The question here concerns ZrMnIrGe (F-43m): what share of Ge replaced by Si brings its lattice parameter a to 6.105 Å, give or take 0.004 Å? Calculations with PBEsol, carried out in the unnamed plane-wave code, provide the answer. In answering it, we can draw only on calculations at 0, 33.3, 66.7 and 100 %, the settings at which runs are possible.

The search opens with a run at 33.3 %, and the result is 6.131 Å.

Because the value exceeds the target and one point alone does not reveal the trend, we add a run at 100 %, which yields 6.083 Å.

Drawing a straight line through the two latest results, we expect the target near 69 %. We therefore run at 66.7 %, the closest setting available, and obtain 6.107 Å.

The result is close enough to the target value of 6.105 Å to fall within the tolerance, and the search is complete after three runs.